Question: at which pressure does the change in volume per atom of HfSe2 (P4_2/nmc) reach -1.25 %, within 0.09 %? I answer it with revPBE calculations in GPAW. Runs are possible at 0.5, 1, 1.5 and 2 GPa only, so I have to work with those points.

I start at 1.5 GPa, which gives -1.91 %. This falls short of the target. I do not yet know the direction, so the second run is at 1 GPa. Result: -1.30 %. Close enough to -1.25 %. I stop the search after two runs.